**Searching crystals that contain aluminium for a wanted effective electron mass**

Here we search among crystals. There are 8 crystals that contain aluminium to choose from. We want an effective electron mass of 0.23 mₑ (within 0.02 mₑ). Each calculation uses VASP 6.6.1 with PBE and covers one candidate. We already know the band gap of every candidate from earlier calculations. Here they are.

| candidate | structure | band gap (eV) |
|---|---|---|
| Sc2Al3InN6 | Cm | 1.66 |
| AlGa4Sb2AsP2 | Cm | 0.32 |
| GaAl3N4 | I-42m | 3.31 |
| AlIn3As2P2 | Amm2 | 0.40 |
| Al4AsP3 | Pm | 0.48 |
| Al2Ga5BiO12 | R3 | 1.90 |
| Y4AlInN6 | Pmmn | 0.95 |
| Al4SbAsP2 | P-42m | 0.58 |

We can use a trend seen in crystals that contain aluminium. Those with a larger band gap mostly have a larger effective electron mass. Our first calculation is for Al2Ga5BiO12. It gives 0.47 mₑ. Since the value exceeds the target, the next candidate should have a smaller band gap. This is Al4AsP3, at 0.48 eV, which yields 0.19 mₑ. A linear estimate gives a band gap of about 0.68 eV. We choose Al4SbAsP2, whose band gap of 0.58 eV is the closest remaining. The calculation gives 0.20 mₑ. With the result below the target, the search moved to Y4AlInN6, whose band gap is larger at 0.95 eV, and obtained 0.34 mₑ. After four runs, the search stops here. The results so far and the search rule point to a band gap between 0.58 eV and 0.95 eV. None of the untried candidates has a value in that range. The closest result was that of Al4SbAsP2, at 0.20 mₑ.